Goal: find the pressure at which SrSnO3 (Imma) has a lattice parameter c of 5.6667 Å, within 0.0040 Å. We use rigid-ion Morse calculations in LAMMPS. Values are available at 0, 2.5, 5, 7.5 and 10 GPa. Other settings have no entries.

At 0 GPa, the first run gives 5.7497 Å. So far the result is too high. We know that pressure usually shortens the lattice parameters. This points to 5 GPa, which gives 5.6973 Å. A linear estimate from the last two runs gives about 7.9 GPa. We run at the nearest setting, 7.5 GPa, and get 5.6744 Å. The last step went the right way but not far enough. The next run is at 10 GPa, further on. It gives 5.6533 Å. There is no setting within the tolerance. The target, 5.6667 Å, lies between the results for 7.5 GPa and 10 GPa. No other setting falls between these two. Of the two, 7.5 GPa is closer, with 5.6744 Å. A linear estimate for the target is about 8.4 GPa.